I looked for the pressure at which the minimum direct gap of ScAlGa2N4 (P3m1) comes to 3.21 eV, within 0.03 eV, using r2SCAN in GPAW. These values rest on structures relaxed with PBE. We can only run the calculations at 0, 4, 8 and 16 GPa.

Starting at 0 GPa gives 2.90 eV.

With the first run at the limit of the range giving a value that was too low, every remaining setting lies on one side of it. Next in line was 4 GPa, which gave 3.06 eV.

The last two runs give a linear estimate of about 7.7 GPa. The next run is at 8 GPa, the nearest setting, and gives 3.22 eV.

That is within the tolerance of the target, so the search ends here.